### Which thickness of a hydrogen-capped film with (001) faces gives Si (diamond) the wanted band gap

The goal is the thickness of a hydrogen-capped film with (001) faces that brings the band gap of Si (diamond) to 1.629 eV, with a tolerance of 0.060 eV. The runs use LAK in VASP. All calculations use structures relaxed beforehand with PBE. The available runs cover 4.1, 9.6, 15 and 20.5 Å and no other settings.

A first run at 9.6 Å returns 1.895 eV. This is too high, and one run does not show which way to move, so the second run goes to 20.5 Å. It gives 1.436 eV. Between 9.6 Å and 20.5 Å the result crosses the target, so we run at 15 Å and get 1.589 eV. This lies within the tolerance of the target, so the search ends here.